The maximum gap near the Fermi level of vanadium-doped crystals and how to select by it

We want to find, among 11 vanadium-doped crystals, a crystal with a maximum gap near the Fermi level of 1.81 eV, allowing 0.10 eV either way. The maximum gap near the Fermi level is calculated one candidate after another with r2SCAN in VASP 6.6.1.

We start from what earlier calculations have already established, namely the distance to the site's neighbours of each candidate, given in the table that follows.

| candidate | crystal structure | defect | mean distance to neighbours (Å) |
|---|---|---|---|
| Ba2HfTiO6 | Fm-3m | V-doped, cell of 40 atoms | 1.972 |
| ZrSiC2 | P3m1 | V-doped, cell of 32 atoms | 2.002 |
| WPbO4 | P2_13 | V-doped, cell of 24 atoms | 1.723 |
| Ba2ZnWO6 | Fm-3m | V-doped, cell of 40 atoms | 1.899 |
| HfSn3O8 | Pmmm | V-doped, cell of 24 atoms | 1.970 |
| ZrHf3O8 | I-42m | V-doped, cell of 24 atoms | 1.843 |
| Cu2ZnSnS4 | I-4 | V-doped, cell of 32 atoms | 2.279 |
| Ba2ZrHfO6 | P4/mmm | V-doped, cell of 40 atoms | 1.999 |
| ZnCd3Se4 | P-43m | V-doped, cell of 32 atoms | 2.516 |
| Cs2PtBr6 | Fm-3m | V-doped, cell of 36 atoms | 2.495 |
| BPO4 | I-4 | V-doped, cell of 30 atoms | 1.706 |

Earlier results for vanadium-doped crystals show that distance to the site's neighbours and maximum gap near the Fermi level mostly move in opposite directions, so that a larger distance to the site's neighbours tends to go with a smaller value of maximum gap near the Fermi level. We use this to guide the choice among the candidates.

1. The first candidate is V-doped ZrSiC2, and its maximum gap near the Fermi level comes out as 1.19 eV.
2. Since the result is too low, we choose V-doped ZrHf3O8, whose distance to the site's neighbours of 1.843 Å is smaller. The calculation gives 1.79 eV.

We have therefore found the crystal we were looking for, after two runs in total.